# Searching over the strain along [0001] under uniaxial stress for a wanted volume per atom of Sc3AlN4 (R-3m)

We look for the strain along [0001] under uniaxial stress at which Sc3AlN4 (R-3m) has a volume per atom of 10.350 Å³. A result within 0.010 Å³ of this counts as a match. All runs use PBEsol in VASP 6.6.1. Only the following settings are open to us for calculations: -2.4, -1.6, -0.8 and 0 %. Any answer must come from one of these.

The search starts at -0.8 %, where the result is 10.421 Å³.

Let us use what we know from physics. The current value is too high, and stretching a crystal usually gives it more volume. That points us toward -1.6 %, and the calculation gives 10.369 Å³.

We are closer now, though not yet there. Continuing the same way to -2.4 % gives 10.318 Å³.

The search ends without a matching setting. The target of 10.350 Å³ lies between the results for -2.4 % and -1.6 %, which are neighbouring settings, but neither result is within the tolerance. The closer of the two is -1.6 %, with 10.369 Å³. A straight line between the two results would reach the target at about -1.90 %.